# Solution: choosing one of the crystals of space group P4/mmm by its density

Problem: which of 11 crystals of space group P4/mmm has a density of 5.5 g/cm³, within 0.2 g/cm³? I calculate the density with PET-MAD-S 1.6 in UPET, one candidate at a time. The table lists the mean atomic mass, which I already have for all candidates.

```json
[
  {"candidate": "TaSF2", "mean atomic mass (u)": 62.75},
  {"candidate": "InCu2Ag", "mean atomic mass (u)": 87.45},
  {"candidate": "AgPt", "mean atomic mass (u)": 151.48},
  {"candidate": "HfTeH2", "mean atomic mass (u)": 77.03},
  {"candidate": "YBi2ClO4", "mean atomic mass (u)": 75.79},
  {"candidate": "Zr4AgAu", "mean atomic mass (u)": 111.62},
  {"candidate": "Al2Pt", "mean atomic mass (u)": 83.01},
  {"candidate": "NaInICl", "mean atomic mass (u)": 75.04},
  {"candidate": "LaSnPb2", "mean atomic mass (u)": 168.00},
  {"candidate": "CdPbTe2", "mean atomic mass (u)": 143.70},
  {"candidate": "Ga2TeSe", "mean atomic mass (u)": 86.50}
]
```

In earlier results for crystals of space group P4/mmm, the density is mostly higher when the mean atomic mass is higher. This tells me which candidate to try.

1. The first candidate is AgPt. Its density is 15.5 g/cm³.
2. To bring the value down I need a lower mean atomic mass, so I calculate TaSF2 (62.75 u) and find 5.4 g/cm³.

With this I have found the crystal for the target of 5.5 g/cm³ after two runs.